The pressure at which Na3InF6 (Fm-3m) reaches a chosen band gap

At which pressure does Na3InF6 (Fm-3m) have a band gap of 6.008 eV, within 0.030 eV? To find out, we run r2SCAN calculations in GPAW at several settings. The crystal structures had been relaxed beforehand with a different method, PBEsol. Calculations are available only at 0, 5, 10 and 20 GPa, so the answer has to be chosen from among these settings.

The search opens with a run at 0 GPa, which gives 5.684 eV.

We started at one end of the available settings, and the value there is too low. Only the settings on the opposite side can help, so the next run uses 10 GPa and yields 6.024 eV. This meets the target of 6.008 eV within the tolerance, which ends the search.